This section searches 13 crystals of two elements for a crystal with a minimum direct gap of 1.7 eV, to within 0.2 eV. Each candidate in turn is calculated in VASP with optB86b-vdW. Already available for all candidates is the mean atomic mass, listed in the following table.

```
candidate	mean atomic mass (u)
InS (P6_3/mmc)	73
GaAs (wurtzite)	72
CrSi2 (P6_222)	36
TiO2 (rutile)	27
SiC2 (P-3m1)	17
LiCl (zinc blende)	21
TiO2 (P6_222)	27
InTe (R3m)	121
LiCl (wurtzite)	21
SnSe (Pnma)	99
BeS (P-3m1)	21
BeS (NiAs type)	21
TiO2 (I4_1/amd)	27
```

In the search that follows, one guide is the trend seen earlier for crystals of two elements: where the mean atomic mass is higher, the minimum direct gap is mostly smaller. For CrSi2, the first candidate, the calculation gives 0.5 eV. Being too low, the value points to a lower mean atomic mass. Accordingly, SiC2 (17 u) is calculated next, giving 2.2 eV. Above the target as it is, this result calls for a crystal with a higher mean atomic mass. The choice falls on TiO2 (rutile), with 27 u, which gives 1.8 eV. The crystal sought is therefore this one, found within the tolerance of the target after three runs.